Screening crystals of space group P4/nmm that contain silver for a set value of formation energy

Candidates from a set of 10 crystals of space group P4/nmm that contain silver are calculated in turn, with PET-OMat-S in UPET, until one has a formation energy within 0.020 eV/atom of 0.151 eV/atom. Earlier calculations give the mean nearest-neighbour distance for every candidate. The values are as follows.

| candidate | mean nearest-neighbour distance (Å) |
|---|---|
| SrAg2As2 | 2.79 |
| Ag2AuPdSn2 | 2.80 |
| ScAgC2 | 1.82 |
| AlAg | 2.73 |
| CoAg | 2.57 |
| AgPb | 3.01 |
| AgMo | 2.70 |
| Cu2Ag | 2.52 |
| MnAgAs | 2.59 |
| CoCu4Ag2Rh | 2.62 |

In earlier results for crystals of space group P4/nmm that contain silver, the mean nearest-neighbour distance and the formation energy mostly move in opposite directions: a larger mean nearest-neighbour distance comes with a lower formation energy. The search uses this. The first candidate is SrAg2As2. Its formation energy comes out as -0.443 eV/atom. The result falls short of the target. The next candidate should have a smaller mean nearest-neighbour distance, and ScAgC2, at 1.82 Å, is chosen. It yields 0.161 eV/atom. The target was 0.151 eV/atom. This crystal meets it within the tolerance, so the search stops here.